Using VASP 6.6.1 with r2SCAN, the mean nearest-neighbour distance is calculated for one of 12 crystals of space group Amm2 after another, until one comes within 0.0300 Å of 1.8193 Å. The table below gives the known mean atomic mass for each candidate.

```
candidate       mean atomic mass (u)
ScZr3B2C4                         39
Ta3V2N5                           71
Ni2BC                             35
HfV3Si8                           46
Nb2SiN                            57
BaTi2PbO6                         54
ZrHfTi2Si8                        49
MgCd3Te4                         109
Al2In4B2Sb3As5                    80
AlIn3As2P2                        73
Ta2Nb2WMoP6                       84
Al2In4B2Sb7As                     91
```

The choice here is guided by earlier results for crystals of space group Amm2, where a higher mean atomic mass has mostly come with a larger mean nearest-neighbour distance.

1. First up is Al2In4B2Sb7As, with a result of 2.4838 Å.
2. Since the result is above the target, a crystal with a lower mean atomic mass comes next. ScZr3B2C4, at 39 u, gives 1.8047 Å.

This crystal is within the tolerance, and the search is complete.